The search covers 10 crystals of space group Cm that contain oxygen. The goal is a density of 5.17 g/cm³, within 0.10 g/cm³. One by one, candidates get a PBEsol calculation in VASP.

The mean atomic mass of every candidate is already known. The table lists it.

```
candidate,mean atomic mass (u)
Mn3TlAuO8,53.4
LaAs3O8,41.0
Al3Ga2CuO8,29.4
Hf2TiGeO8,50.5
ZrHfW2N4O4,63.1
LaSb3O8,52.7
LaBi3O8,74.5
W3MoO12,52.5
ZrHfSnPb3O9,76.9
MgZn4O5,36.6
```

A rule of thumb guides the next pick. In earlier results for crystals of space group Cm that contain oxygen, those with a higher mean atomic mass mostly have a higher density.

1. The search begins with Hf2TiGeO8. The calculation gives 6.49 g/cm³.
2. The result is above the target. We turn to a crystal with a lower mean atomic mass: MgZn4O5, at 36.6 u. Its result is 5.13 g/cm³.

The result is within the tolerance of the target value. This crystal is the answer.